We search 9 crystals that contain aluminium for a bulk modulus of 177 GPa, allowing 6 GPa. The bulk modulus of each candidate is computed separately with PET-OMat-S in UPET.

Earlier calculations already provide the volume per atom for every candidate, listed here.

```
candidate,structure,volume per atom (Å³)
Al3As2P,C222_1,22.599
Al3Ga3Sb2N4,Cm,15.493
Al2GaIn2Sb5,C2,32.522
V3AlC2,P6_3/mmc,11.080
Al5Sb3AsP,Cm,26.689
Al5InAs5P,Cm,23.948
AlGa2B3N6,P31m,8.651
GaAlN2,P4/mmm,9.097
AlGaSbP,Pmm2,25.212
```

Earlier results for crystals that contain aluminium show that those with a larger volume per atom mostly have a lower bulk modulus. This guides the choice of candidates.

The first result, for Al2GaIn2Sb5, is 43 GPa. The result falls short of the target. We move to a smaller volume per atom and take Al3Ga3Sb2N4 (15.493 Å³), which yields 111 GPa. Too low. The next choice is AlGa2B3N6, whose volume per atom of 8.651 Å³ is smaller, and its result is 232 GPa. A straight line through the last two results puts the target at a volume per atom of about 11.761 Å³. Of the remaining candidates, V3AlC2 comes nearest (11.080 Å³), and it gives 187 GPa. Status: no match found. The rule guiding the search, together with the results so far, puts the required volume per atom between 11.080 Å³ and 15.493 Å³. None of the candidates not yet computed lies there. Closest result: V3AlC2, with 187 GPa.